At which strain along [001] under uniaxial stress does InCuSn2P4 (I-4) attain a volume per atom of 23.242 Å³, within 0.010 Å³? The question was addressed by a series of PBEsol calculations in VASP 6.6.1. The runs are restricted to the settings -1.2, 0, +1.2 and +2.4 %.

Starting at 0 % gave 23.073 Å³.

As the result is too low and stretching a crystal usually gives it more volume, the search was moved accordingly. With +2.4 %, 23.247 Å³ was obtained.

The target of 23.242 Å³ is thereby met within the tolerance, and the search was stopped.

Interpolation between the runs indicates that exactly 23.242 Å³ would be reached at about +2.33 %.